For MgZnSe2 (P3m1), I searched for the biaxial strain in the (0001) plane that gives a volume per atom of 23.752 Å³ within 0.040 Å³, using calculations with PET-OMAD-S+D3(BJ) in UPET. My calculations are limited to the settings -1.6, -0.8, 0, +0.8 and +1.6 %.

My first run, at 0 %, gave 23.437 Å³. The value so far was too low. Since stretching a crystal usually gives it more volume, I moved to +0.8 %, which gave 23.661 Å³. The value was getting closer but had not reached the target yet. I therefore tried +1.6 %, a bit further on, which gave 23.875 Å³. I found no setting that works. The neighbouring settings +0.8 % and +1.6 % give results on either side of 23.752 Å³, yet both are outside the tolerance. Of the two, +0.8 % comes closest with 23.661 Å³, and a linear estimate puts the target at about +1.14 %.